To establish the pressure that gives Sb2Te3 (R-3m) a lattice parameter c of 29.06 Å (tolerance 0.02 Å), a series of PBE+D3(BJ) calculations was performed with GPAW. Runs are available at 0, 1.5, 3 and 6 GPa and at no other settings.

At 3 GPa, the initial run gave a value of 29.10 Å. The value obtained so far was too high. Since pressure usually shortens the lattice parameters, the next run used 6 GPa, which gave 29.06 Å. The result is within the tolerance, and no further runs were needed. In total the search took two runs.